I looked for a volume per atom of 26.693 Å³, within 0.500 Å³, among 13 crystals of space group I-42m. Each candidate was calculated in turn, using MACE-MPA-0 in MACE 0.3.16.

The mean atomic mass is already known for every candidate. Here it is:

| candidate | mean atomic mass (u) |
|---|---|
| SrCaRu2O6 | 42.6 |
| CoCu2SiS4 | 42.8 |
| LiLaSn2O6 | 47.9 |
| CsYSn2O6 | 55.5 |
| CaLi2SiO4 | 18.3 |
| SrCaNb2O6 | 41.0 |
| YScAl2O6 | 28.4 |
| RbYSn2O6 | 50.8 |
| KYSn2O6 | 46.1 |
| ZnBeSi2As4 | 53.8 |
| BaCaHf2O6 | 63.0 |
| FeCu2SnSe4 | 77.2 |
| Au2HgSiSe4 | 117.3 |

Earlier results help here. For crystals of space group I-42m, those with a higher mean atomic mass mostly show a larger volume per atom. So the mean atomic mass guides the search.

CaLi2SiO4 came first, with a result of 10.722 Å³.

The value was too low, so the next candidate needed a higher mean atomic mass. FeCu2SnSe4 has 77.2 u. Its result was 23.576 Å³.

The result was below the target. So I went to a higher mean atomic mass and chose Au2HgSiSe4 (117.3 u). That gave 26.381 Å³.

That matches 26.693 Å³ within the tolerance. This is the one. It took three runs.